Using PBEsol in GPAW, we calculate the Fermi velocity of 14 crystals of three elements one by one until a value of 2.69 ×10⁵ m/s, within 0.10 ×10⁵ m/s, is found. The calculations start from structures previously relaxed with rev-vdW-DF2.

Below, each candidate is listed with its known mean atomic mass.

| candidate | mean atomic mass (u) |
|---|---|
| SiGeN2 (P-6m2) | 32 |
| BaSiN2 (P-6m2) | 48 |
| Mn2PBr (P3m1) | 55 |
| SiPbN2 (P-6m2) | 66 |
| SrSiN2 (P-6m2) | 36 |
| Mn2BiBr (R3m) | 100 |
| Mn2PBr (R3m) | 55 |
| Fe2AsCl (P4mm) | 56 |
| B2TeC (R3m) | 40 |
| CrTeSe (P3m1) | 86 |
| Mn2SbBr (R3m) | 78 |
| ZnCuO2 (P4mm) | 40 |
| MnFeSe2 (P-4m2) | 67 |
| TaSiC2 (Pmm2) | 58 |

Earlier results for crystals of three elements show that those with a higher mean atomic mass mostly have a lower Fermi velocity. This guides the choice of candidates.

We start with SiPbN2, which gives 4.45 ×10⁵ m/s.

Since the result exceeds the target, the next candidate has a higher mean atomic mass. This is CrTeSe (86 u), which gives 4.37 ×10⁵ m/s.

To lower the result, we select Mn2BiBr, with a higher mean atomic mass of 100 u. Its value is 2.64 ×10⁵ m/s.

The search is thus complete after three runs, with this crystal as the result.